**Screening crystals that contain tin for a target band gap**

Which of 11 crystals that contain tin has a band gap of 3.07 eV, within 0.10 eV? The band gap is calculated with vdW-DF in SIESTA, one candidate at a time. Structural relaxation used a different method, PBEsol. The candidates and their known mean atomic masses:

```
candidate    structure  mean atomic mass (u)
BaAl2SnO6          R32                  40.6
Si3SnO8           P2/m                  27.6
GeSnTe2             Pm                 111.6
MgGe2SnN4           Cm                  43.0
HfSi3GeSnN8         Pm                  40.4
ZnGe2SnN4           Cm                  48.2
Sr2ZrSnO6         Amm2                  48.1
Nb8Ni2SiSn        P422                  84.0
BaSrSn2S6        P-6m2                  65.5
CoNiSn            P3m1                  78.8
CdGe2SnN4           Cm                  54.1
```

Earlier results for crystals that contain tin show that those with a higher mean atomic mass mostly have a smaller band gap. This guides the choice here.

1. The first candidate is BaSrSn2S6. Its band gap comes out at 0.20 eV.
2. Too low, so next is Si3SnO8, with its lower mean atomic mass (27.6 u). It comes out at 3.01 eV.

This is the crystal the search was for, and no further candidate is checked.